Among 12 crystals with the rock-salt structure, which reaches a bulk modulus of 120.7 GPa to within 9.0 GPa? UPET 0.3.1 calculations with PET-OMAD-S, one candidate at a time, will tell. For every candidate, the mean nearest-neighbour distance is already available from previous calculations and is listed below.

| candidate | mean nearest-neighbour distance (Å) |
|---|---|
| NaI | 3.2047 |
| SnAs | 2.8553 |
| TiN | 2.1014 |
| SnP | 2.7553 |
| RbI | 3.6474 |
| LiF | 2.0013 |
| BaSe | 3.2807 |
| PbTe | 3.2202 |
| HfP | 2.5920 |
| TlBr | 3.2783 |
| ZrC | 2.3342 |
| BeO | 1.8106 |

Guide for the choice: in earlier results for crystals with the rock-salt structure, the bulk modulus was mostly lower where the mean nearest-neighbour distance was larger.

1. RbI comes first and gives 11.0 GPa.
2. Below the target. Next is SnAs, whose mean nearest-neighbour distance is smaller at 2.8553 Å, with a result of 69.3 GPa.
3. A straight line through the last two results gives a target mean nearest-neighbour distance of about 2.1569 Å. TiN, at 2.1014 Å, is the closest one left and yields 282.8 GPa.
4. The linear estimate is a mean nearest-neighbour distance of about 2.6738 Å. Of the remaining candidates, SnP comes closest with 2.7553 Å, and it gives 78.0 GPa.
5. Linear estimate: mean nearest-neighbour distance ≈ 2.6190 Å. Closest remaining candidate: HfP, at 2.5920 Å. Result: 153.8 GPa.

Outcome after five runs: no hit. The expected range for the mean nearest-neighbour distance is 2.5920 Å to 2.7553 Å, and no candidate left untried lies in it. The value for HfP came closest, at 153.8 GPa.